Selection from crystals of space group P-6m2 on the basis of transverse speed of sound

Which of 11 crystals of space group P-6m2 has a transverse speed of sound of 2.122 km/s, within 0.040 km/s, was determined by calculating the transverse speed of sound of the candidates one by one with EAM in LAMMPS 22 Jul 2025.

The table below summarizes the mean atomic mass of the candidates, which was known prior to the search.

```
candidate  mean atomic mass (u)
Cu7Ag                        69
FeCo2Pd                      70
CoCu3                        62
Ag3Pd                       108
FeNi2                        58
AlCo2Ag                      63
AgAu2Pt                     174
CoCu2Ag                      73
Co2NiPd                      71
Cu7Au                        80
Co2CuAg                      72
```

Candidates were selected with the help of earlier results for crystals of space group P-6m2, which show that a higher mean atomic mass mostly coincides with a lower transverse speed of sound.

A value of 1.624 km/s was obtained for the first candidate, Cu7Au. The value being below the target, the next candidate was FeNi2, which has a lower mean atomic mass (58 u). It gave 2.521 km/s. According to a linear estimate, the target corresponded to a mean atomic mass of about 68 u. The next candidate was Cu7Ag (69 u), which gave 2.108 km/s. Agreement within the tolerance was thereby obtained, and the search among the crystals was ended after three runs.